Out of 14 crystals of space group C2/m that contain bismuth, we want one whose Young's modulus comes to 62 GPa, with a tolerance of 4 GPa. The Young's modulus is computed with MACE-MPA-0 in MACE, one candidate after another. For each candidate, the volume per atom is known from previous calculations:

```
candidate   volume per atom (Å³)
Cd2Ag3BiO6                  16.6
Li2TaBiN4                   11.9
ScAlBi2O6                   13.0
NaZr2BiO6                   17.8
Ca2TaBiO6                   14.4
In2Ni3Bi2                   19.8
Ni3Bi4                      21.5
Bi4PBrO4                    20.5
Ba2TaBiO6                   16.3
GeSnBi4Te8                  32.9
KHf2BiO6                    18.6
Y4BiAsO4                    19.5
Bi4SbIO4                    21.2
TlBiTeSe                    33.6
```

Earlier results for crystals of space group C2/m that contain bismuth show that those with a larger volume per atom mostly have a lower Young's modulus. We use this to guide the choice.

1. We start with GeSnBi4Te8, which gives 23 GPa.
2. Too low. We pick Bi4SbIO4, whose volume per atom is smaller at 21.2 Å³, and obtain 67 GPa.
3. Fitting a straight line to the last two results gives a volume per atom of about 22.5 Å³. The best match left is Ni3Bi4 (21.5 Å³), which comes out at 62 GPa.

With this result, the crystal we were after has been found.